Search over biaxial strain in the (100) plane for a target density in ZnCdO2 (P4/mmm)

The aim is to find the biaxial strain in the (100) plane that brings the density of ZnCdO2 (P4/mmm) to 7.53 g/cm³, within 0.01 g/cm³. We answer this with r2SCAN in the unnamed code. The available settings are limited to 0, +1.2, +2.4 and +3.6 %.

The first run, at +1.2 %, gives 7.44 g/cm³. The current value is too low. Since stretching a crystal usually lowers its density, the next run uses 0 % and gives 7.53 g/cm³. This satisfies the tolerance, and the search concludes.